We determine at what pressure the lattice parameter a of Si3Ge2Sn3 (R3m) comes to 4.1554 Å within a tolerance of 0.0020 Å. The calculations are carried out with PBEsol in the unnamed code. The setup permits computations at 0, 0.5, 1, 1.5 and 2 GPa, and no further settings are included in the series.

The search opens with a run at 0 GPa, which gives 4.1873 Å. As the current result is too high and pressure usually shortens the lattice parameters, the search continues on the side this indicates, with 1 GPa. That run gives 4.1657 Å.

From a straight line through the last two points, the target should lie at about 1.48 GPa. The closest setting that can be used is 1.5 GPa, which yields 4.1553 Å. That is close enough to the target, so the search stops at this point, having taken three runs.